### Screening of crystals of space group R3m for a given Debye temperature

Candidates are taken from 14 crystals of space group R3m and calculated one by one with UPET at the PET-OMat-S level, until one has a Debye temperature within 10 K of 424 K.

For each candidate, the volume per atom from earlier calculations is listed below.

```
candidate	volume per atom (Å³)
In3B2As5	23.0
Ni2PdRu2Si10	14.7
SiSn2Pb	34.0
V2NiPtSi2	15.0
Zn5SeS4	20.9
Zn2NiAuGe2	17.2
CoRu3Mo3	14.3
Ga6BSb4As3	25.6
Sc2Al2InN5	10.6
In7As6P	29.2
Ga5AsN4	13.6
HgCdTe2	36.7
LaFeAs2O6	17.3
Al5BiSb4	30.8
```

Trend used for selection, valid for crystals of space group R3m: a larger volume per atom usually goes with a lower Debye temperature, according to earlier results.

Candidate 1: Sc2Al2InN5, result 732 K.

The value is too high. In7As6P, whose volume per atom is larger at 29.2 Å³, is calculated next and gives 243 K.

A straight line through the last two results puts the target at a volume per atom of about 22.3 Å³. Of the candidates left, In3B2As5 comes nearest, at 23.0 Å³, and it gives 258 K.

The result falls short of the target. The next choice, CoRu3Mo3, has a smaller volume per atom of 14.3 Å³ and gives 402 K.

Linear estimate from the last two results: volume per atom ≈ 13.0 Å³. Nearest remaining candidate: Ga5AsN4 (13.6 Å³), result 457 K.

Status: no match. Expected volume per atom range, from the results so far and the search rule: 13.6 Å³ to 14.3 Å³. Untried candidates in that range: none. Closest result: CoRu3Mo3, with 402 K.